**The biaxial strain in the (0001) plane required for a prescribed band gap in ScAu2BiO4 (P-3m1)**

This search targets a band gap of 1.232 eV (within 0.010 eV) for ScAu2BiO4 (P-3m1) by varying the biaxial strain in the (0001) plane. All runs use AM05 in SIESTA. For this question I was limited to -1.5, -0.75, 0, +0.75 and +1.5 %.

The initial run at −0.75 % gives a value of 1.292 eV. The value so far exceeds the target. To find the right direction, I make a second run at +0.75 % and find 1.174 eV.

The last two runs, joined by a straight line, put the target at roughly +0.01 %. At 0 %, the nearest available setting, I find 1.230 eV. This matches the target of 1.232 eV within the tolerance, so I stopped the search after three runs.

The table below lists all runs described above, in the order in which I performed them.

```
strain (%)  band gap (eV)
−0.75               1.292
0.75                1.174
0                   1.230
```